# Tuning the maximum zone-centre phonon frequency without LO shift of Ca3TeC (Pm-3m) by strain along [001] under uniaxial stress

Calculations with PET-MAD-S 1.6 in UPET were used to determine at which strain along [001] under uniaxial stress the maximum zone-centre phonon frequency without LO shift of Ca3TeC (Pm-3m) came to 388.09 cm⁻¹, within 4.00 cm⁻¹. Runs could be performed only at -2.25, -1.5, -0.75 and 0 %.

The first value obtained, at 0 %, was 363.23 cm⁻¹.

At the outermost setting the value was too low. This left the settings on one side only, and of these −1.5 % was taken next. It gave 399.67 cm⁻¹.

A straight line through the last two runs reached the target at about −1.02 %. The nearest available setting was −0.75 %, which gave 380.96 cm⁻¹.

Although the target of 388.09 cm⁻¹ fell between the results for the neighbouring settings −1.5 % and −0.75 %, both missed it by more than the tolerance. The best of them was −0.75 %, which gave 380.96 cm⁻¹. A linear estimate put the target at about −1.04 %.